Among 12 crystals that contain indium, one with a longitudinal speed of sound of 2.92 km/s is wanted. Results within 0.20 km/s count as a match. The longitudinal speed of sound comes from MACE-MPA-0 calculations in MACE 0.3.16, done for one candidate after another.

For each candidate, the mean nearest-neighbour distance is already known from earlier work. The table shows these values.

\begin{tabular}{lrr}
\hline
candidate & structure & mean nearest-neighbour distance (Å) \\
\hline
GaIn2Te3 & Immm & 3.074 \\
Lu2In3N5 & Immm & 2.337 \\
Al4InAs2P3 & Imm2 & 2.423 \\
InN & wurtzite & 2.188 \\
GaIn5As5P & P3m1 & 2.621 \\
ScNb2InO8 & P2 & 1.974 \\
MgAlInO4 & Imma & 1.995 \\
Sc5InN6 & P-3m1 & 2.262 \\
LaIn6 & P4/nbm & 2.994 \\
Al4In2As5P & Cm & 2.481 \\
ZnAl3In & P-1 & 2.742 \\
In4Te2SeS & Pm & 2.725 \\
\hline
\end{tabular}

Earlier results for crystals that contain indium show a trend. Those with a larger mean nearest-neighbour distance mostly have a lower longitudinal speed of sound. We use this to guide the choice.

First, MgAlInO4 is calculated. The result is 7.38 km/s.

The last result is above the target. So I looked for a larger mean nearest-neighbour distance. ZnAl3In has a mean nearest-neighbour distance of 2.742 Å and gives 3.91 km/s.

A linear estimate from the last two results gives a mean nearest-neighbour distance of about 2.955 Å. The closest remaining candidate is LaIn6, at 2.994 Å. Its result is 2.98 km/s.

The result lies within the tolerance. This crystal is the answer, found after three runs.